Finding the biaxial strain in the (001) plane that gives V3B4 (Immm) a target volume per atom

This search asks at which biaxial strain in the (001) plane the volume per atom of V3B4 (Immm) reaches 8.75 Å³, within 0.02 Å³. MACE-MPA-0 calculations in MACE answer it. Runs exist only at the following settings: -1.6, -0.8, 0, +0.8 and +1.6 %.

The search begins at +1.6 %, which gives 8.81 Å³. Because the value is too high and stretching a crystal usually gives it more volume, the search chooses +0.8 % next. That run returns 8.71 Å³. The search ends without a match. The target of 8.75 Å³ lies between the results for the neighbouring settings +0.8 % and +1.6 %, yet both miss the tolerance. Of the two, +0.8 % comes closest with 8.71 Å³. Linear interpolation puts the target at roughly +1.12 %.